We look among 8 crystals of space group I4/mcm for an effective electron mass of 0.661 mₑ within 0.020 mₑ, calculating one candidate after another with PBE in GPAW.

Earlier calculations give the band gap of each candidate:

| candidate | band gap (eV) |
|---|---|
| SrZrO3 | 3.6 |
| KGaF4 | 4.5 |
| LiInTe2 | 0.5 |
| KInTe2 | 1.0 |
| NaInTe2 | 0.6 |
| SrPdF4 | 1.1 |
| RbInTe2 | 1.1 |
| MgZrO3 | 2.0 |

In earlier results for crystals of space group I4/mcm, band gaps and effective electron masses mostly rise together, a larger band gap going with a larger effective electron mass. This guides the choice.

Start with KInTe2: 0.295 mₑ. Too low, hence MgZrO3, with band gap 2.0 eV, which is larger. It gives 0.336 mₑ. Too low. Next is SrZrO3, whose band gap is larger (3.6 eV). Result: 0.693 mₑ. Result: none found. The results so far and the search rule place the wanted band gap between 2.0 eV and 3.6 eV, but no untried candidate lies in that range. Closest: SrZrO3, with 0.693 mₑ.